Using MACE at the MACE-MPA-0 level, we calculate the density of 10 crystals of space group Pm one at a time until a value of 9.42 g/cm³, within 0.30 g/cm³, is found.

Known values of the mean atomic mass for all candidates are summarised as follows.

| candidate | mean atomic mass (u) |
|---|---|
| Ni4CuAg7Sn4 | 95.52 |
| Ti5NiPd2Si8 | 45.97 |
| Ni3RuSi4 | 48.69 |
| Ni3Ru5Si2Ge2 | 73.57 |
| AlGa3SbPN2 | 52.11 |
| Zr3HfS8 | 59.05 |
| Fe3Pt5 | 142.87 |
| Fe6CoNiB8 | 33.70 |
| Nb3Ir4WSi4 | 111.98 |
| LiAgCO3 | 29.14 |

Earlier results for crystals of space group Pm indicate that those with a higher mean atomic mass mostly also have a higher density, and this trend guides the choice of candidates. The initial calculation, for Ti5NiPd2Si8, returns a density of 5.27 g/cm³. Since the result lies below the target, the next candidate should have a higher mean atomic mass. The choice is Ni3Ru5Si2Ge2 (73.57 u), giving 9.58 g/cm³. The target is reproduced within the tolerance, and this crystal is accordingly selected.